Among 9 crystals with the rock-salt structure, I looked for one with a maximum zone-centre phonon frequency without LO shift of 624.4 cm⁻¹ (within 8.0 cm⁻¹), calculating the candidates one after another with PBEsol in the unnamed plane-wave code.

From earlier calculations, the volume per atom of each candidate is already known:

```
candidate	volume per atom (Å³)
TlCl	31.8
SrS	26.6
GaAs	18.6
NaI	32.8
NaBr	26.0
TlI	40.8
LaS	24.5
BaO	20.7
LiH	7.9
```

Earlier results for crystals with the rock-salt structure show that those with a larger volume per atom mostly have a lower maximum zone-centre phonon frequency without LO shift, which helps guide the choice of the next candidate.

Starting with GaAs, the calculation gives 127.3 cm⁻¹.

That is too low, so the next candidate should have a volume per atom that is smaller: LiH, with 7.9 Å³. It gives 622.2 cm⁻¹.

That matches the target of 624.4 cm⁻¹, and the search ends after two runs.